Search among 12 crystals that contain oxygen for a volume per atom of 13.68 Å³, within 0.30 Å³. Each candidate is calculated separately with r2SCAN+rVV10, using the unnamed plane-wave code.

The mean atomic mass is already known for each candidate and is listed below.

| candidate | structure | mean atomic mass (u) |
|---|---|---|
| AlInO3 | cubic perovskite | 37.96 |
| ZnAlInO4 | Imma | 38.74 |
| GeSn3O4 | I4mm | 61.59 |
| SrNbO3 | cubic perovskite | 45.70 |
| MgZn2CdO4 | Amm2 | 41.43 |
| Ba4Zr5SnO15 | Cmmm | 54.57 |
| CsAuO | I4/mmm | 115.29 |
| HfTiGe2O8 | Immm | 41.63 |
| SrPbO3 | cubic perovskite | 68.56 |
| MgZn2Sn3O6 | P3m1 | 50.60 |
| MgSiO3 | Cmcm | 20.08 |
| MgSn3O4 | P4mm | 55.55 |

Within crystals that contain oxygen, earlier results show that candidates with a higher mean atomic mass mostly have a larger volume per atom. The next candidate is chosen accordingly.

1. The search begins with AlInO3, which gives 9.78 Å³.
2. Too low, so a higher mean atomic mass is chosen: MgSn3O4, at 55.55 u. Result: 17.37 Å³.
3. A line through the last two points meets the target at a mean atomic mass of about 47.00 u. SrNbO3, with 45.70 u, lies closest and yields 13.06 Å³.
4. The linear estimate from the last two results is a mean atomic mass of about 47.12 u. The closest remaining candidate is MgZn2Sn3O6, at 50.60 u, which gives 15.75 Å³.

After four runs, the search stops here. The rule and the results so far place the mean atomic mass of the wanted crystal between 45.70 u and 50.60 u. No untried candidate has a mean atomic mass in that range. The closest value came from SrNbO3, with 13.06 Å³.